## Which of the crystals of space group Fmm2 that contain selenium has the wanted mean nearest-neighbour distance?

The task is to find, among 11 crystals of space group Fmm2 that contain selenium, a crystal whose mean nearest-neighbour distance is 2.5747 Å, to within 0.0200 Å. Each candidate is calculated in turn with PBEsol in VASP 6.6.1. For each candidate we already know the mean atomic mass, as the following table shows.

| candidate | mean atomic mass (u) |
|---|---|
| Mg2Hg2Te3Se | 113.95 |
| ZnCu2GeSe2S2 | 60.90 |
| Ga2In2Se3S | 79.76 |
| ZnIn2Te2Se2 | 101.17 |
| Ga2In2TeSe3 | 91.70 |
| ZnAu2GeSe2S2 | 94.25 |
| CdCu2SnSe2S2 | 72.53 |
| Ag2HgSnSe2S2 | 94.64 |
| Pb4TeSeS2 | 137.44 |
| ZnAg2GeSe2S2 | 71.98 |
| Hg2Pb2Te3Se | 159.67 |

Since earlier results for crystals of space group Fmm2 that contain selenium show that a higher mean atomic mass mostly goes with a larger mean nearest-neighbour distance, we can use the mean atomic mass to guide the choice.

For the first candidate, ZnAg2GeSe2S2, the mean nearest-neighbour distance is 2.3599 Å. That is too low, so the next candidate should have a higher mean atomic mass: Ag2HgSnSe2S2, at 94.64 u. It gives 2.5028 Å. A straight line through the last two results puts the target at a mean atomic mass of about 106.04 u. Of the remaining candidates, ZnIn2Te2Se2 comes nearest, with 101.17 u, and gives 2.5623 Å. This crystal therefore meets the target, and the search stops after three runs.